We look among 12 crystals that contain molybdenum for one whose minimum direct gap equals 1.068 eV to within 0.040 eV. Each candidate in turn receives an r2SCAN calculation in VASP. The geometries rest on rev-vdW-DF2, with which we relax each crystal before the calculations reported here.

Before any calculation, we have the mean atomic mass of every candidate, as follows.

```
candidate    structure  mean atomic mass (u)
MoTeS               Pm                    85
Mo4Te6SeS           Pm                   105
Mo2SeS3           P3m1                    61
WMoTe4              Cm                   132
WMo3Te2Se6        P3m1                   100
MoSe2         P6_3/mmc                    85
W2Mo2Te5Se3       P3m1                   120
WMoO6               Pm                    47
WMoTe3Se          P3m1                   124
WMo3Te6Se2        P3m1                   116
MoBr2O2             Cc                    58
MoS2          P6_3/mmc                    53
```

The choice of the next candidate follows a trend seen in earlier results for crystals that contain molybdenum: a higher mean atomic mass mostly comes with a smaller minimum direct gap.

We take WMo3Te6Se2 first and obtain a minimum direct gap of 0.753 eV. We are below the target and move to WMo3Te2Se6, whose mean atomic mass of 100 u is lower. This gives 1.076 eV. This crystal matches the target 1.068 eV and ends the search after two runs.